# A target Fermi velocity among crystals of two elements

Target: a Fermi velocity of 3.8 ×10⁵ m/s, within 0.3 ×10⁵ m/s, among 12 crystals of two elements. Candidates were calculated one by one with PBEsol+SOC in the unnamed code.

For each candidate, the mean nearest-neighbour distance from earlier calculations is as follows:

```
candidate         mean nearest-neighbour distance (Å)
ThBi (CsCl type)                                3.360
PtGe (I-4m2)                                    2.550
Au3Bi (Fm-3m)                                   2.957
ZnTe (rock salt)                                2.832
LaHg (CsCl type)                                3.315
InGe (I-4m2)                                    2.821
ThSb (CsCl type)                                3.297
SiGe (I-4m2)                                    2.552
ThAs (CsCl type)                                3.119
TaAl3 (I4/mmm)                                  2.707
HgTe (rock salt)                                2.996
ThP (CsCl type)                                 3.037
```

The choice is guided by earlier results for crystals of two elements: in these, a larger mean nearest-neighbour distance usually comes with a lower Fermi velocity.

We began with ZnTe, which gives 6.1 ×10⁵ m/s. Too high. A larger mean nearest-neighbour distance should help, so ThP (3.037 Å) comes next, giving 5.0 ×10⁵ m/s. A straight line through the last two results puts the target at a mean nearest-neighbour distance of about 3.261 Å. Of those left, ThSb comes nearest (3.297 Å), and it gives 3.8 ×10⁵ m/s. That identifies the crystal sought, and no further candidates are needed.